**Which of the films that contain tellurium has the wanted ionisation energy**

We look for an ionisation energy of 5.280 eV, within 0.030 eV, among 9 films that contain tellurium. Each candidate gets its own LDA calculation in Quantum ESPRESSO 7.5. Structure relaxation was done separately, with r2SCAN. Earlier calculations give the band gap for each candidate. The values are listed below.

| candidate | crystal structure | film | band gap (eV) |
|---|---|---|---|
| Ge2TeSe(010) | Cm | 12.1 Å | 0.7 |
| GeSnTeSe(11-20) | R3m | 10.5 Å | 0.5 |
| Cd2TeS(11-20) | R3m | 8.7 Å | 1.3 |
| PbTe(001) | rock salt | 19.3 Å | 0.9 |
| HgCdTe2(11-20) | P3m1 | 4.6 Å | 1.8 |
| MgTe2(110) | Pa-3 | 12.4 Å | 0.9 |
| GaHgSbTe(11-20) | R3m | 4.4 Å | 1.1 |
| Cd2TeSe(11-20) | P3m1 | 8.9 Å | 1.4 |
| ZnHgTeSe(11-20) | R3m | 4.3 Å | 1.5 |

We rely on a trend seen in films that contain tellurium. There, the ionisation energy is mostly higher when the band gap is larger. The trend applies only to films that contain tellurium. MgTe2(110) is calculated first and gives 5.011 eV. The value falls short. A larger band gap should help, so Cd2TeS(11-20) (1.3 eV) is next. It gives 5.741 eV. Too high. Next comes GaHgSbTe(11-20), whose band gap is smaller at 1.1 eV. Its result is 5.276 eV. This is within the tolerance. The search is complete.